Using PBEsol in GPAW, we searched for the biaxial strain in the (001) plane at which the density of GaAlAs2 (Cm) equalled 4.35 g/cm³ within 0.01 g/cm³. Runs could be carried out only at -1, 0, +1 and +2 %, so the search was restricted to these settings.

A first run was made at +1 %. It gave 4.40 g/cm³.

The result so far was too high. Since stretching a crystal usually lowers its density, the next run used +2 %, which gave 4.35 g/cm³. The search was finished after two runs: at +2 %, the value came to 4.35 g/cm³.